The aim is to find the thickness of a film with (110) faces at which the mean nearest-neighbour distance of CdGeP2 (I-42d) reaches 2.3431 Å, within 0.0020 Å. This is determined by calculations with SevenNet-l3i5 in SevenNet 0.13.0. The runs are restricted to the settings 4, 6.1, 8.1 and 10.1 Å.

Starting at 8.1 Å gave 2.3836 Å. As the result lies above the target and the trend is not yet known, a second point was calculated at 10.1 Å, with the result 2.3875 Å. The change went the wrong way, so 6.1 Å was calculated next, on the other side, giving 2.3786 Å. Since the target was approached but not reached, the setting was taken further to 4 Å, where 2.3432 Å was obtained. The required value of 2.3431 Å is reproduced within the tolerance. No further settings were tried.

A complete list of the runs, in the order in which they were performed, is given in the table below.

```
thickness (Å),mean nearest-neighbour distance (Å)
8.1,2.3836
10.1,2.3875
6.1,2.3786
4,2.3432
```